Problem: determine the share of Al replaced by Ti that gives Al (fcc) a density of states near the Fermi level of 1.3 states/eV per atom ± 0.1 states/eV per atom. Method: PBEsol, as run in VASP 6.6.1. Calculations are available only at the following settings: 0, 25, 50, 75 and 100 %.

At 50 %, the starting point, the result is 0.9 states/eV per atom. The target is higher than this. A second run, at 75 %, is needed to see in which direction to proceed, and it gives 1.1 states/eV per atom. A linear estimate gives about 100 %. The next run uses the nearest available setting, 100 %, and yields 1.6 states/eV per atom. No setting meets the target. The target of 1.3 states/eV per atom lies between the results for 75 % and 100 %, which are neighbouring settings, but neither result is within the tolerance. The closest is 75 %, with 1.1 states/eV per atom. A straight line between the two results reaches 1.3 states/eV per atom at about 85 %.

The following table gives the runs in the sequence in which they were carried out.

| share replaced (%) | DOS within 0.4 eV of the Fermi level (states/eV per atom) |
|---|---|
| 50 | 0.9 |
| 75 | 1.1 |
| 100 | 1.6 |